The target is a band gap of 2.75 eV within 0.10 eV. Candidates are 15 crystals of three elements, calculated successively with PBE+D3(BJ) in CP2K 2026.2. Each candidate's formation energy, taken from earlier calculations, is listed in the table.

```json
[
  {"candidate": "In4Te3S3", "structure": "P2/m", "formation energy (eV/atom)": -0.4146},
  {"candidate": "Sn3Se5S", "structure": "R3", "formation energy (eV/atom)": -0.3687},
  {"candidate": "BaCaH4", "structure": "Pmn2_1", "formation energy (eV/atom)": -0.5742},
  {"candidate": "B2PN", "structure": "P-4m2", "formation energy (eV/atom)": -0.3928},
  {"candidate": "In2CuAg5", "structure": "Pm", "formation energy (eV/atom)": -0.0114},
  {"candidate": "MgSiN2", "structure": "I-42d", "formation energy (eV/atom)": -1.2612},
  {"candidate": "CsRbCl2", "structure": "P4/mmm", "formation energy (eV/atom)": -2.0807},
  {"candidate": "HgZnTe2", "structure": "P-4m2", "formation energy (eV/atom)": -0.2323},
  {"candidate": "LiAlS2", "structure": "R3m", "formation energy (eV/atom)": -1.2609},
  {"candidate": "GaAlSb2", "structure": "Cm", "formation energy (eV/atom)": -0.0811},
  {"candidate": "Ga4As3P", "structure": "P-43m", "formation energy (eV/atom)": -0.3436},
  {"candidate": "Zn3Te2Se", "structure": "P3m1", "formation energy (eV/atom)": -0.4725},
  {"candidate": "Li3PS4", "structure": "I-42m", "formation energy (eV/atom)": -1.0497},
  {"candidate": "Ga2InSb3", "structure": "P3m1", "formation energy (eV/atom)": -0.0880},
  {"candidate": "Bi3Te2S", "structure": "P-3m1", "formation energy (eV/atom)": -0.2413}
]
```

Earlier results show that crystals of three elements with a higher formation energy mostly have a smaller band gap. The selection follows this trend.

1. The first candidate, BaCaH4, gives 2.42 eV.
2. Too low. A lower formation energy is needed, so Li3PS4 (formation energy -1.0497 eV/atom) is calculated, giving 2.79 eV.

The search stops here: this is the crystal sought.